Matching a wanted formation energy within a set of crystals that contain zinc

We looked for a crystal with a formation energy of -1.2274 eV/atom, within 0.0800 eV/atom, among 11 crystals that contain zinc. Each candidate was calculated in turn with MACE-MPA-0+D3(BJ) in MACE 0.3.16.

The mean atomic mass of each candidate was already known and is listed in the following table.

\begin{tabular}{lr}
\hline
candidate & mean atomic mass (u) \\
\hline
Zn5CdTeSeS4 (Cm) & 64.5 \\
ZnAl2SnN4 (Pm) & 36.8 \\
Mg3ZnO4 (R3m) & 25.3 \\
MgZnS2 (P-4m2) & 38.5 \\
ZrTiZn2O6 (C2/m) & 36.6 \\
K2ZnH2Br2 (P4/mmm) & 43.6 \\
Zn2PCl (P3m1) & 49.3 \\
ZnCdO2 (R3m) & 52.4 \\
ZnCd2SnO4 (Pm) & 59.1 \\
Mg3ZnGe2O8 (P-3m1) & 29.4 \\
ZnHgTeSe (R3m) & 118.1 \\
\hline
\end{tabular}

Previous results had indicated that, among crystals that contain zinc, a higher mean atomic mass usually meant a higher formation energy, and candidates were chosen with this in view.

The first crystal calculated was Mg3ZnO4. Its formation energy came out at -2.5365 eV/atom. As the value was below the target, Zn5CdTeSeS4 was calculated next, having a higher mean atomic mass, 64.5 u. It gave -0.7075 eV/atom. A straight line through the last two results put the target at a mean atomic mass of about 53.4 u. Of the candidates left, ZnCdO2 came nearest, at 52.4 u, and it gave -1.3150 eV/atom. Since the result was too low, the search moved to ZnCd2SnO4, a crystal with a higher mean atomic mass of 59.1 u. Its value was -1.2721 eV/atom. This crystal was therefore the one sought, and the search ended after four runs.